At which strain along [010] under uniaxial stress does the uniaxial stress of TaNbAsP (Cm) reach −3.759 GPa, within 0.500 GPa? You answer this with PBE calculations in VASP. Only the settings -2.4, -1.2, +1.2 and +2.4 % are available for runs.

A first calculation at −2.4 % gives −5.125 GPa.

The current value is too low. From physics we know that more stretching needs more tensile stress, so +1.2 % is the sensible next choice. It yields 2.159 GPa.

A straight line through the last two runs reaches the target at about −1.7 %. The nearest available setting is −1.2 %, which gives −2.496 GPa.

The target of −3.759 GPa lies between the results for −2.4 % and −1.2 %, which are neighbours among the available settings. Neither result falls within the tolerance, so the search ends without a match. The closest is −1.2 % with −2.496 GPa, and linear interpolation puts the target at about −1.8 %.

All runs from the steps above appear in the next table, in the order in which they were made.

```
strain (%),uniaxial stress (GPa)
-2.4,-5.125
1.2,2.159
-1.2,-2.496
```